# Finding the biaxial strain in the (0001) plane that gives WSiC2 (P3m1) a chosen strain normal to the plane

In this search, the setting that changes is the biaxial strain in the (0001) plane, and the goal is a strain normal to the plane of 0.323 % for WSiC2 (P3m1), within 0.060 %. All runs use PET-OMat-S in UPET. It helps to keep in mind that the calculations cover just -1, -0.5, +0.5 and +1 %, and nothing beyond these settings.

Starting at +1 %, the calculation returns -0.606 %. With the current result too low, physics offers a clear hint: a crystal that is stretched in a plane usually gets thinner across it. Following that hint, the search moves to -0.5 %, which gives 0.307 %. The target of 0.323 % has now been reached closely enough, and the search finishes after two runs.